### Biaxial strain in the (010) plane as a route to a target volume per atom in Sc3Ir2RuP3 (Amm2)

Calculations with PET-OMAD-S in UPET 0.3.1 are used to find at which biaxial strain in the (010) plane the volume per atom of Sc3Ir2RuP3 (Amm2) comes to 14.90 Å³, within 0.04 Å³. Runs could be performed at -2, -1, 0, +1 and +2 % and at no other settings.

To begin with, a run at +2 % gives 15.11 Å³. Here the value was too high, and stretching a crystal usually gives it more volume. The next setting chosen on that basis was +1 %, giving 14.91 Å³. That result is within the tolerance, and no further runs were needed.